Finding the pressure that gives Ca2FeMoSi2 (P-4m2) a chosen density

At which pressure does the density of Ca2FeMoSi2 (P-4m2) reach 4.08 g/cm³, to within 0.02 g/cm³? Calculations with PBEsol in GPAW are used to find out. A run may be requested at 0, 1.5, 3 and 6 GPa, but not at any other setting.

The search starts at 6 GPa. The result there is 4.42 g/cm³. The current value is too high. It is known that pressure raises the density, so the appropriate next step is 3 GPa, for which the value is 4.27 g/cm³. From the last two runs, a linear estimate places the target near -0.8 GPa. The run at 0 GPa, the nearest available, yields 4.09 g/cm³. The result falls within the tolerance, so no further runs are needed. In all, three runs were made.